Adjusting the volume per atom of Nb4N5 (I4/m) by share of N replaced by C

At which share of N replaced by C does Nb4N5 (I4/m) have a volume per atom of 11.876 Å³, within 0.040 Å³? Calculations with PBEsol in VASP 6.6.1 provide the answer. Runs exist for 0, 20, 60, 80 and 100 % and for no other settings, so the question has to be answered on this grid.

The search begins at 0 %, where the value is 11.016 Å³. Since the first run, made at the end of the range, gave a value that was too low, every setting that could raise it lies on the same side. We take 20 % next and find 11.302 Å³. From a straight line through the two latest points, the target should lie near 60 %. The closest setting available, 60 %, yields 11.599 Å³. A linear estimate based on the last two runs places the target at roughly 97 %. At 100 %, the closest setting we can use, the result is 11.851 Å³. This is within the tolerance of the target, so the search ends here.